# Finding the share of Pd replaced by Ag at which MgPdSb (half-Heusler) reaches a given entropy at 298 K

To find the share of Pd replaced by Ag that gives MgPdSb (half-Heusler) an entropy at 298 K of 35.77 J/(K·mol of atoms) within 0.10 J/(K·mol of atoms), I ran PBEsol calculations in VASP. The available settings for runs are 0, 25, 50, 75 and 100 %, and no others.

I started at 25 %, which gives 36.22 J/(K·mol of atoms). Since the result is too high and a single run shows no direction, I ran 0 % next. It gives 35.51 J/(K·mol of atoms). Between the neighbouring settings 0 % and 25 %, the result crosses 35.77 J/(K·mol of atoms), but neither one is within the tolerance. So no available setting meets the target. The closest result is 35.51 J/(K·mol of atoms), from 0 %. Linear interpolation puts 35.77 J/(K·mol of atoms) at about 9 %.